At what biaxial strain in the (001) plane does the volume per atom of TaW7 (C2/m) come to 15.662 Å³, within 0.020 Å³? To find out, calculations were run with EAM in LAMMPS. Calculations are available only at the settings -2.25, -1.5, -0.75 and 0 %.

At 0 %, the first calculation yields 16.066 Å³. The value so far is too high. Since stretching a crystal usually gives it more volume, the next run used -0.75 %, which gave 15.923 Å³. The last two results, joined by a straight line, point to about -2.12 %. Since the nearest available setting is -2.25 %, the next run is made there. It gives 15.655 Å³. That result is within the tolerance, and the search is complete after three runs.